### Finding a wanted defect formation energy among copper interstitials in crystals that contain carbon

Among 11 copper interstitials in crystals that contain carbon, I searched for one with a defect formation energy of 2.79 eV, within 0.10 eV. The calculations used PET-OMat-S in UPET, one candidate per run.

I looked up the maximum shift of a host atom for each candidate in earlier calculations. The table below lists them.

```
candidate  crystal structure                             defect  max. shift of a host atom (Å)
WSiC2                 P6_3mc  Cu interstitial, cell of 33 atoms                            0.8
Si5Ge5SnC                 Pm  Cu interstitial, cell of 25 atoms                            1.3
GeSiC2                   R3m  Cu interstitial, cell of 29 atoms                            0.1
Si4Ge3C                   Cm  Cu interstitial, cell of 33 atoms                            1.3
TiSi3C4                  R3m  Cu interstitial, cell of 33 atoms                            0.1
SnC                      R3m  Cu interstitial, cell of 33 atoms                            0.1
Si4SnC5                 P3m1  Cu interstitial, cell of 31 atoms                            0.1
Si6SnC                 P-42m  Cu interstitial, cell of 33 atoms                            2.1
Si3Ge2C                 P3m1  Cu interstitial, cell of 37 atoms                            1.3
SiC                     Imm2  Cu interstitial, cell of 31 atoms                            1.2
Si6GeC5                   Cm  Cu interstitial, cell of 25 atoms                            0.5
```

The choice was guided by earlier results for copper interstitials in crystals that contain carbon. In those, a larger maximum shift of a host atom mostly came with a lower defect formation energy.

1. The Cu interstitial in Si4Ge3C came first. Its defect formation energy is 0.40 eV.
2. That is too low. So the next candidate has a smaller maximum shift of a host atom: the Cu interstitial in GeSiC2, at 0.1 Å. It gives 3.97 eV.
3. From the last two runs, a linear estimate gives a maximum shift of a host atom of roughly 0.5 Å. The Cu interstitial in Si6GeC5 has 0.5 Å, the nearest of those left. The result is 3.74 eV.
4. The result is above the target. I moved to a crystal with a larger maximum shift of a host atom, the Cu interstitial in WSiC2 with 0.8 Å. It comes out at 1.45 eV.

I stopped the search after four runs without a match. We were aiming for 2.79 eV. The results and the search rule put the wanted maximum shift of a host atom between 0.5 Å and 0.8 Å. No candidate left untried has a maximum shift of a host atom in that window. The closest was the Cu interstitial in Si6GeC5, with 3.74 eV.